# Which of the films that contain copper has the surface energy we need

I looked for one of 9 films that contain copper with a surface energy of 1.049 J/m² within 0.020 J/m², calculating the candidates one by one with SevenNet-l3i5+D3(BJ) in SevenNet.

Here are the mean nearest-neighbour distances of the candidates, as known from previous calculations:

| candidate | crystal structure | film | mean nearest-neighbour distance (Å) |
|---|---|---|---|
| Cs2NbCuSe4(100) | Fddd | 7.2 Å | 2.69 |
| CuInS2(110) | I-42d | 3.9 Å | 2.31 |
| CuScO2(11-20) | P6_3/mmc | 6.4 Å | 1.88 |
| InCuSe2(110) | I-42d | 8.3 Å | 2.42 |
| Cu2O(111) | Pn-3m | 9.8 Å | 1.84 |
| LaCuSeO(100) | P4/nmm | 8.0 Å | 2.34 |
| AlCuNCl(11-20) | P3m1 | 8.1 Å | 1.97 |
| InCuO2(11-20) | P6_3/mmc | 5.0 Å | 1.90 |
| AlInCu2O4(010) | C2/m | 7.5 Å | 1.87 |

Among films that contain copper, a larger mean nearest-neighbour distance usually goes with a lower surface energy, at least in earlier results. That steered which candidates I picked. For InCuSe2(110), the first candidate, the surface energy came out as 0.554 J/m². With the result too low, I turned to AlInCu2O4(010), which has a smaller mean nearest-neighbour distance (1.87 Å), and obtained 1.090 J/m². A linear estimate based on the last two runs points to a mean nearest-neighbour distance of about 1.91 Å, so I took InCuO2(11-20), whose mean nearest-neighbour distance of 1.90 Å is the nearest remaining. It gave 1.049 J/m². This crystal fits the target, so no further candidates needed checking.